We search 10 crystals that contain gallium for a mean nearest-neighbour distance of 2.473 Å, within 0.030 Å, using SevenNet-0 calculations in SevenNet, one candidate after another.

The mean atomic mass of each candidate is already known and is listed below:

```
candidate       structure  mean atomic mass (u)
Mg2GaAgS4           I-42m                 44.31
AlGa2SbN2            P3m1                 52.70
GaAlP2               P3m1                 39.66
Sc2GaInO6              Cm                 37.04
ScTaGa2As2           F222                 85.87
Ba3NbGa3Si2O14       P321                 43.23
MgGaAu              P-62m                 97.00
AlGa2As3             C222                 65.20
AlGaIn2S6              R3                 51.87
Ga3SbAs2               Cm                 80.13
```

Among crystals that contain gallium, earlier results show that a higher mean atomic mass mostly goes with a larger mean nearest-neighbour distance. We use this to choose the next candidate.

First, AlGa2SbN2 is calculated, giving 2.123 Å. The result is too low, so the search moves to a higher mean atomic mass. For Ga3SbAs2, with 80.13 u, the value is 2.521 Å. Since the result is too high, we pick a crystal with a lower mean atomic mass, namely AlGa2As3 (65.20 u), and get 2.482 Å. This crystal matches the target of 2.473 Å within the tolerance, so it is the one we were looking for.